Which of 13 crystals of three elements has a minimum direct gap of 4.236 eV, within 0.100 eV? The minimum direct gap is calculated with PW91 in SIESTA, one candidate at a time. The geometries come from an earlier relaxation with LDA.

Each candidate's mean atomic mass is already available. Here they are.

| candidate | mean atomic mass (u) |
|---|---|
| ZrSi3O8 (Cmmm) | 25.29 |
| Y3In5N8 (Cmm2) | 59.55 |
| Al2InSb3 (P3m1) | 89.01 |
| SrHfN2 (R-3m) | 73.53 |
| Ga3AsP2 (I-4m2) | 57.67 |
| AgGaS2 (I-42d) | 60.43 |
| Ga7InN8 (P3m1) | 44.68 |
| KAuCl4 (I4/mcm) | 62.98 |
| Tl2TeCl6 (Fm-3m) | 83.23 |
| Ga7InP8 (P3m1) | 53.17 |
| Cd3PbSe4 (Cm) | 107.54 |
| ScAl3N4 (P-43m) | 22.74 |
| AlB5N6 (Cm) | 13.76 |

In earlier results for crystals of three elements, a smaller minimum direct gap mostly came with a higher mean atomic mass, so the mean atomic mass serves as a guide.

For the first candidate, AlB5N6, the calculated minimum direct gap is 5.682 eV. That is too high, so a crystal with a higher mean atomic mass is next: Ga7InN8, whose mean atomic mass is 44.68 u. It gives 1.067 eV. Joining the last two results with a straight line suggests a mean atomic mass near 23.45 u. Among those left, ScAl3N4 is nearest with 22.74 u. It comes out at 3.769 eV. The search ends without a match. Based on the results so far and the rule guiding the search, the wanted crystal should have a mean atomic mass between 13.76 u and 22.74 u, but none of the untried candidates falls in that range. The closest result was ScAl3N4's, at 3.769 eV. This took three runs in total.